A crystal with a target minimum direct gap among crystals that contain beryllium

Here 16 crystals that contain beryllium are screened for a minimum direct gap of 5.6 eV, within 0.2 eV. The minimum direct gap of each candidate is computed separately with HSE06@PBE in GPAW 26.7.0. Before these calculations, all structures were relaxed with PBEsol.

The table below gives the known mean atomic mass for every candidate.

```
candidate  structure  mean atomic mass (u)
Mg3BeO4         P3m1                    18
ZnBe2CdO4         Pm                    32
CaBeSeS         P3m1                    40
MgBeO2          P3m1                    16
MgBe2N2        P-3m1                    14
K2Be2BiAs      P-6m2                    63
MgBeSe2         R-3m                    48
BeCd3O4        I-42m                    51
BeS        NiAs type                    21
Be4Te3Se       P-4m2                    62
Be3CdF8         C2/m                    24
ZnBe3SeO3         Pm                    27
Zn2BeSeS2       Imm2                    47
BeSiP2           R3m                    25
CaBe2P2        P-3m1                    24
Zn3BeO4        I-42m                    34
```

Among crystals that contain beryllium, a higher mean atomic mass mostly goes with a smaller minimum direct gap, as earlier results show. The search uses this to choose the next candidate.

The first candidate, CaBe2P2, gives 2.3 eV. Being below the target, this calls for a candidate with a lower mean atomic mass. MgBe2N2, at 14 u, gives 6.5 eV. A straight line through the last two results puts the target at a mean atomic mass of about 16 u. Of the crystals left, MgBeO2 comes nearest (16 u) and gives 6.3 eV. The result is above the target. The next candidate, BeS, has a higher mean atomic mass of 21 u and gives 4.5 eV. Line through the last two results: mean atomic mass ≈ 18 u. Nearest candidate left is Mg3BeO4 at 18 u. It gives 5.7 eV. The target was 5.6 eV, and this result lies within the tolerance. This crystal is therefore the one that was sought.